The task is to find the strain along [100] under uniaxial stress that brings the volume per atom of ScTaO4 (P-1) to 10.864 Å³ within 0.006 Å³. I use PBEsol in VASP 6.6.1 for each run. Runs are only possible at 0, +0.5, +1 and +1.5 %.

The first run, at 0 %, gives 10.819 Å³. So far the value is too low. From physics, stretching a crystal usually gives it more volume. I therefore continue with +0.5 %, and the result is 10.846 Å³. The straight line through the last two runs crosses the target at about +0.83 %. I therefore calculate at +1 %, the nearest setting, which yields 10.874 Å³. Between the neighbouring settings +0.5 % and +1 % the result passes the target of 10.864 Å³, but neither comes close enough. The nearest is +1 % at 10.874 Å³. Interpolating linearly, I estimate the target would be reached at about +0.82 %.